Calculations with PBEsol, carried out in VASP 6.6.1, were used to determine the pressure at which the change in volume per atom of Re7Mo3 (P3m1) equals -1.126 % within 0.100 %. The search is restricted to the computed settings, namely 2.5, 5, 7.5 and 10 GPa.

At 7.5 GPa, the initial calculation yields -2.067 %. This is below the target. Since one run does not show which direction to take, a second run is made at 10 GPa, giving -2.702 %.

The last step went the wrong way. A run on the other side, at 5 GPa, gives -1.403 %. Moving further in the same direction, the next run is made at 2.5 GPa. It gives -0.713 %. For this entry no available setting is accepted. The target, -1.126 %, falls between the results at 2.5 GPa and 5 GPa, two neighbouring settings, and neither is within the tolerance. The closest value, -1.403 %, comes from 5 GPa. On a straight line between the two results the target corresponds to about 4.0 GPa.